**Which of the crystals of four elements has the wanted longitudinal speed of sound**

Among 13 crystals of four elements, one with a longitudinal speed of sound of 3.1 km/s, within 0.1 km/s, is wanted. Calculations with Stillinger-Weber in LAMMPS treat one candidate at a time.

The mean nearest-neighbour distance of each candidate has been calculated before. The table that follows reports these results.

```
candidate           mean nearest-neighbour distance (Å)
ZnCdHg2Te4 (I-42m)                               2.7120
Hg4TeSe2S (Pm)                                   2.6041
Zn6Te4SeS (C222)                                 2.5220
Zn2Cd2SeS3 (Fmm2)                                2.4259
Zn2HgSe2S (I-4m2)                                2.4500
Zn4Te2SeS (P3m1)                                 2.4748
Cd3HgTe3S (Imm2)                                 2.6564
ZnCd2HgSe4 (Pm)                                  2.5420
Cd4HgTe3Se2 (R3m)                                2.6934
ZnCd4Se2S3 (Imm2)                                2.4836
ZnCd2HgS4 (Pc)                                   2.4366
ZnCd4Te4Se (R3m)                                 2.6963
Zn6Te3SeS2 (P31m)                                2.4528
```

Among crystals of four elements, a larger mean nearest-neighbour distance has in earlier results mostly gone together with a lower longitudinal speed of sound. The search draws on this tendency.

1. A first calculation for ZnCd2HgSe4 gives a longitudinal speed of sound of 3.8 km/s.
2. The next candidate, Cd3HgTe3S, has a larger mean nearest-neighbour distance of 2.6564 Å, since the last result was too high. It gives 3.5 km/s.
3. This is too high, so a crystal with a larger mean nearest-neighbour distance comes next. It is ZnCdHg2Te4, with a mean nearest-neighbour distance of 2.7120 Å, and it gives 3.1 km/s.

With 3.1 km/s, ZnCdHg2Te4 lies within the tolerance. The search ends after three runs.